At which pressure does the lattice parameter b of NaHO (Cmcm) come to 9.8034 Å, within 0.0800 Å? Calculations with PBE in VASP answer this. Only the settings 0, 1.5, 3 and 6 GPa can be used for the calculations.

We start at 1.5 GPa, which gives 10.9439 Å. The value so far is too high. Since pressure usually shortens the lattice parameters, the next run moves to 6 GPa, which gives 9.8216 Å. This is within the tolerance, so the search ends here after two runs.